Finding a crystal with a set formation energy among crystals of space group Amm2

This search covers 12 crystals of space group Amm2. It looks for a formation energy of -1.422 eV/atom, within 0.100 eV/atom. Each run is a PBEsol calculation in CP2K for a single candidate. Input data: the mean nearest-neighbour distance of each candidate, from earlier calculations.

| candidate | mean nearest-neighbour distance (Å) |
|---|---|
| ZrPtSi4 | 2.622 |
| Zr3TiS8 | 2.498 |
| YNbPt2 | 2.760 |
| SrZrO3 | 2.175 |
| ZrW3Si8 | 2.552 |
| SrZr2PbO6 | 2.139 |
| Ti3CoPd2Ge3 | 2.480 |
| HfVSi4 | 2.509 |
| TiWSi4 | 2.561 |
| Na2Ta2P3Cl3 | 2.576 |
| TiPtSi4 | 2.576 |
| HfPtSi4 | 2.589 |

Among crystals of space group Amm2, a larger mean nearest-neighbour distance mostly goes with a higher formation energy. Earlier results show this. The search uses it as a guide.

The first candidate is ZrW3Si8. Its formation energy comes out as -0.163 eV/atom. The value lies above the target. So the next candidate should have a smaller mean nearest-neighbour distance. Zr3TiS8 is chosen, at 2.498 Å. Its result is -1.370 eV/atom. Its value meets the target of -1.422 eV/atom within the tolerance. The search stops with this crystal.